# Target volume per atom of WMo3Te8 (Imm2): scan in biaxial strain in the (010) plane

Calculations with VASP at the rev-vdW-DF2 level are used to find the biaxial strain in the (010) plane at which WMo3Te8 (Imm2) has a volume per atom of 24.77 Å³ ± 0.07 Å³. No runs are provided outside the set -2, -1, 0, +1 and +2 %.

A first calculation at 0 % gives 25.37 Å³. Value so far: too high. Physically, stretching a crystal usually gives it more volume. The search therefore moves to -2 %, with the result 24.63 Å³. Between -2 % and 0 % lies the target. The intermediate setting -1 % gives 25.00 Å³. No setting reaches the target. -2 % and -1 % are neighbouring settings whose results bracket 24.77 Å³, but neither lies within the tolerance. The closest is -2 %, with 24.63 Å³. Linear interpolation between the two results reaches 24.77 Å³ at about -1.6 %.